Among 10 point defects in crystals that contain aluminium, one with a substitution energy of 1.36 eV is wanted, to within 0.20 eV. The substitution energy is obtained for each candidate in turn with PBE, using the unnamed code.

The following table lists the distance to the site's neighbours of the candidates, drawn from calculations carried out earlier.

| candidate | crystal structure | defect | mean distance to neighbours (Å) |
|---|---|---|---|
| Al5GaN6 | Cm | O-doped, cell of 36 atoms | 1.9989 |
| ScAlGa2N4 | P-42m | Ge-doped, cell of 32 atoms | 1.9254 |
| Nb3Al8 | C2/m | Ge-doped, cell of 33 atoms | 2.8453 |
| Y3Ti3Al2C2 | P4mm | In-doped, cell of 30 atoms | 3.1953 |
| AlGaB4N6 | Cm | Sn-doped, cell of 72 atoms | 2.0245 |
| Al3Ga2InN6 | P1 | Mn-doped, cell of 36 atoms | 1.9960 |
| ScAl2InO6 | R3 | Y-doped, cell of 40 atoms | 2.2888 |
| Al5Cu3Ru2 | P4/mmm | Sn-doped, cell of 40 atoms | 2.8320 |
| ScAl | CsCl type | Au-doped, cell of 32 atoms | 2.9304 |
| TiAl6Pt2 | I4/mmm | Cd-doped, cell of 36 atoms | 2.7052 |

Earlier results for point defects in crystals that contain aluminium show that those with a larger distance to the site's neighbours mostly have a lower substitution energy. This trend, which holds for point defects in crystals that contain aluminium, guides the choice of candidates.

The search starts with In-doped Y3Ti3Al2C2, which gives -0.18 eV.

The result is below the target, which points to a crystal with a smaller distance to the site's neighbours. Au-doped ScAl, whose distance to the site's neighbours is 2.9304 Å, gives -0.48 eV.

With Au-doped ScAl the result moves the wrong way, so the distance to the site's neighbours is only a rough guide. The search continues from here. Since the result falls short of the target, Sn-doped Al5Cu3Ru2 is chosen next for its smaller distance to the site's neighbours of 2.8320 Å. Its value is 1.38 eV.

Being within the tolerance, this crystal satisfies the search, and no further candidates are examined.